This section determines the biaxial strain in the (0001) plane for which CeH3C3O6 (R3m) has a mean nearest-neighbour distance of 1.2915 Å, with a tolerance of 0.0005 Å. The calculations were done with VASP at the PBEsol level. Settings other than -2, -1, 0, +1 and +2 % cannot be run.

At −1 %, the calculated value is 1.2859 Å.

Stretching a crystal usually moves its atoms apart, and the value so far is too low. The next run accordingly uses 0 % and yields 1.2885 Å.

The linear estimate is +1.2 %. The next run is therefore at +1 %, and it gives 1.2912 Å.

The deviation from the target is within the tolerance, which ends the search.